The task is to find the strain along [001] under uniaxial stress at which Ag (fcc) has a volume per atom of 17.091 Å³, within 0.005 Å³. The runs use EAM in LAMMPS. Only the following settings are available: -2, -1, 0, +1 and +2 %.

To begin, 0 % is tried, giving 17.104 Å³. So far the result is too high, and stretching a crystal usually gives it more volume. This points to -1 % as the next setting. It gives 17.077 Å³. Neither -1 % nor 0 % gives a result within the tolerance, although the target of 17.091 Å³ lies between them and no setting exists in between. The nearer one is 0 %, which gives 17.104 Å³. Interpolating linearly, the target would be reached at about -0.5 %.